Finding the biaxial strain in the (111) plane that gives SiGe7 (P-43m) a chosen strain normal to the plane

Our question: at what biaxial strain in the (111) plane does the strain normal to the plane of SiGe7 (P-43m) reach 0.32 %, within 0.06 %? We answer it with Tersoff calculations in LAMMPS. The available settings are -1.6, -0.8, +0.8 and +1.6 %. No values in between can be computed here.

The first run is at -1.6 %. It gives 0.67 %. So far the value is too high. Since a crystal that is stretched in a plane usually gets thinner across it, the search moves to +0.8 %. That run gives -0.31 %. From a straight line through the last two results, we expect the target near -0.74 %. The nearest setting on offer is -0.8 %. There we get 0.33 %. This is close enough to the target of 0.32 %. We stop here.

The runs above are summarised below. Read the table from top to bottom to follow the order of work.

```
strain (%),normal strain (%)
-1.6,0.67
0.8,-0.31
-0.8,0.33
```